We used UPET with PET-OMAD-S to work out which strain along [110] under uniaxial stress gave CdCu2SiTe4 (I-42m) a volume per atom of 27.659 Å³, allowing 0.010 Å³ either way. Only the settings 0, +0.8, +1.6 and +2.4 % are admissible for the calculations.

Our first try was at +1.6 %, which came out at 27.609 Å³. Since stretching a crystal usually gives it more volume, and our value was too low, we went to +2.4 % next. It came out at 27.660 Å³.

This was close enough to 27.659 Å³, so no further runs were needed. Between the runs, an interpolation put exactly 27.659 Å³ at roughly +2.384 %.